### Finding the thickness of a film with (11-20) faces that gives InHgPSe (R3m) a chosen electron affinity

This section searches for the thickness of a film with (11-20) faces that gives InHgPSe (R3m) an electron affinity of 4.271 eV, within 0.010 eV, using WC in SIESTA. Before these calculations, the structures had been relaxed with HSE06. In this workflow the setting can take the values 6.3, 8.4, 10.5 and 12.6 Å and nothing in between.

A first run at 8.4 Å yields 4.128 eV.

The result lies below the target. A second run at 10.5 Å is needed to find the direction, and it gives 4.266 eV. That is close enough to 4.271 eV to fall within the tolerance, and the search stops after two runs.